We want the mean nearest-neighbour distance of Sc3Ga2InN6 (P3m1) to be 2.151 Å, within 0.002 Å, and vary the biaxial strain in the (0001) plane to get there. The calculations use PBEsol in the unnamed plane-wave code. Only the following settings can be run: -3.6, -2.4, -1.2 and 0 %.

The first run, at −1.2 %, gives 2.179 Å. Current value: too high. Because stretching a crystal usually moves its atoms apart, the search moves toward −2.4 %. Result: 2.165 Å. A linear estimate through the two latest runs points to about −3.6 %. Taking the nearest setting, −3.6 %, we obtain 2.151 Å. This meets the target: at −3.6 % the value is 2.151 Å. The search took three runs.

The table below lists all runs described above, in the order in which they were made.

```
strain (%)	mean nearest-neighbour distance (Å)
-1.2	2.179
-2.4	2.165
-3.6	2.151
```